At which strain along [1-100] under uniaxial stress does the mean nearest-neighbour distance of WMo7N8 (P-6m2) come to 2.1260 Å, give or take 0.0010 Å? We answer this with PBEsol runs in the unnamed plane-wave code. The available settings are limited to -3, -2, -1 and 0 %, and the answer must be sought among these.

Run 1 at 0 % gives 2.1427 Å.

-1 % is the next setting to try, since the current value is too high and stretching a crystal usually moves its atoms apart. It comes out at 2.1355 Å.

Going by a linear estimate, about -2.3 %. The nearest setting is -2 %, giving 2.1287 Å.

The last step went the right way but not far enough, so we went on to -3 %. It gives 2.1222 Å.

No setting hits the target. -3 % and -2 % are neighbours and their results bracket 2.1260 Å, yet both miss the tolerance. Best of the two is -2 % with 2.1287 Å. Interpolating linearly, the target would be reached at about -2.4 %.

Below is the full list of runs described above, kept in run order.

```
strain (%),mean nearest-neighbour distance (Å)
0,2.1427
-1,2.1355
-2,2.1287
-3,2.1222
```